For Y2ScInN4 (P2/m), the biaxial strain in the (010) plane is varied until the density is within 0.009 g/cm³ of 6.350 g/cm³. All runs use PBEsol in VASP. Runs exist for -1.5, -1, -0.5 and 0 % only. Other settings are not covered.

Run 1: -0.5 %, result 6.285 g/cm³. The current value is too low. Since stretching a crystal usually lowers its density, the next setting is -1 %, which gives 6.330 g/cm³. The previous step was too small. Going further, to -1.5 %, gives 6.375 g/cm³. Result: no setting within the tolerance. Neighbouring settings -1.5 % and -1 % give values on either side of 6.350 g/cm³. The nearer one is -1 %, at 6.330 g/cm³. Interpolating linearly, 6.350 g/cm³ would be reached at about -1.22 %.